**Finding the pressure that gives ZrRu3N4 (Cmmm) a chosen density**

We want the density of ZrRu3N4 (Cmmm) to come to 9.3 g/cm³, within 0.1 g/cm³, and ask which pressure achieves this. The answer comes from MACE-MPA-0 calculations in MACE 0.3.16. We can carry out runs at 0, 3, 6 and 12 GPa and at no other settings.

We begin at 0 GPa and obtain 8.9 g/cm³. So far the value is too low. Physics gives a clear hint here: pressure raises the density. Following that hint, we move to 3 GPa and obtain 9.0 g/cm³. Drawing a straight line through the last two results, we expect the target at roughly 12.0 GPa. We run at 12 GPa, the closest available setting, and obtain 9.3 g/cm³. That is close enough to the target of 9.3 g/cm³, so we stop.